Among 14 crystals that contain tin, one is sought whose effective electron mass lies within 0.01 mₑ of 0.62 mₑ. The effective electron mass is obtained candidate by candidate from PBE calculations in the unnamed code. The table below lists the band gap for each candidate, taken from earlier calculations.

| candidate | band gap (eV) |
|---|---|
| Si5SnC6 (P3m1) | 0.94 |
| K2SnPbI6 (P4/mmm) | 0.82 |
| Cd4SiGeSn2O12 (R-3) | 0.89 |
| BeCdSn2P4 (I-4) | 0.72 |
| Cs2SnI3BrCl2 (Cm) | 0.75 |
| SnSiO4 (I-4) | 3.20 |
| Ba3SrSn4O12 (P-42m) | 0.99 |
| Ge2SnO6 (C2) | 2.54 |
| Ag2SnF6 (P-31m) | 1.23 |
| BaSr2Sn3O9 (P-3m1) | 0.83 |
| Hf2Sn3O10 (Cmmm) | 2.20 |
| SiGe2SnO8 (P-1) | 1.49 |
| Rb2SnBr3Cl3 (Fmm2) | 1.68 |
| HfCd2SnO6 (R3) | 1.84 |

Among crystals that contain tin, a larger band gap has mostly gone with a larger effective electron mass in earlier results, and the choice is guided by this.

The first calculation, for Hf2Sn3O10, yields 0.32 mₑ.

With the result below the target, SnSiO4 follows, having a band gap of 3.20 eV, which is larger. Its result is 0.62 mₑ.

With the target of 0.62 mₑ met within the tolerance, the search ends here, after two runs, with this crystal.